Goal: find the share of Sn replaced by Ge that gives YMn6Sn6 (P6/mmm) a density of states near the Fermi level of 0.575 states/eV per atom, to within 0.005 states/eV per atom. Method: PBE in SIESTA 5.4.2. Runs are possible only at 0, 16.7, 66.7, 83.3 and 100 %.

We start at 0 %. The result is 0.607 states/eV per atom. The first run used the setting at one end of the range, and its value came out too high. Only settings on one side remain, so 16.7 % is next. It gives 0.573 states/eV per atom. The tolerance is met, and no further run is needed.